Which pressure gives ScAlO3 (I4/mcm) a lattice parameter c of 7.1497 Å? We accept any result within 0.0030 Å. To find out, we run PBEsol calculations in VASP. Keep in mind that only a few settings are available. They are 0, 3, 6 and 12 GPa.

The first run is at 0 GPa. It gives 7.1647 Å. The current value is too high. Here the physics helps, since pressure usually shortens the lattice parameters. The next setting is therefore 6 GPa. It gives 7.1353 Å.

The last two runs define a straight line. That line hits the target near 3.1 GPa. We run at 3 GPa, the nearest setting, and obtain 7.1501 Å. The target is reached at 3 GPa. The calculated value there is 7.1501 Å. We used three runs in total.